# Target band gap of H10C14SNO (P2_1/c) and the corresponding pressure

Calculations with rVV10 in the unnamed plane-wave code were used to find the pressure at which H10C14SNO (P2_1/c) attains a band gap of 1.067 eV, within 0.004 eV. Calculations can be performed only at the following settings: 0, 0.5, 1, 1.5 and 2 GPa.

Initially, a value of 1.053 eV was obtained at 2 GPa. With the first run placed at the end of the range and its value found to be too low, the settings on one side were excluded. The calculation at 1 GPa followed and gave 1.086 eV. According to a straight line through the two latest results, the target lies at about 1.58 GPa. At 1.5 GPa, the nearest possible setting, 1.065 eV was obtained. As this falls within the tolerance, no further settings were examined.